### Search over biaxial strain in the (001) plane for a target density in K2Ag2TeSe (P4mm)

This report covers a search for the biaxial strain in the (001) plane that gives K2Ag2TeSe (P4mm) a density of 5.174 g/cm³ within 0.008 g/cm³, based on PBEsol calculations in GPAW 26.7.0. Calculations are restricted to the settings -1, 0, +1 and +2 %.

Run 1 at 0 %: 5.125 g/cm³.

Status: the value is too low. It is known that stretching a crystal usually lowers its density. Setting -1 % lies on the side this indicates, and its result is 5.178 g/cm³.

That meets the target of 5.174 g/cm³ within the set tolerance, so no further runs are needed.